### Finding the biaxial strain in the (001) plane that gives HfSi2SnO8 (I-4m2) the wanted volume per atom

The volume per atom of HfSi2SnO8 (I-4m2) depends on the biaxial strain in the (001) plane. Target: 10.99 Å³, tolerance 0.03 Å³. Each run is a MACE-MPA-0 calculation in MACE 0.3.16. Results can be obtained only for -3.6, -2.4, -1.2 and 0 %.

The first run is at −2.4 %. It gives 10.64 Å³. It is known that stretching a crystal usually gives it more volume. The value is too low, so 0 % is the next setting. It gives 10.99 Å³. The target was 10.99 Å³. This result is within the tolerance, so the search stops.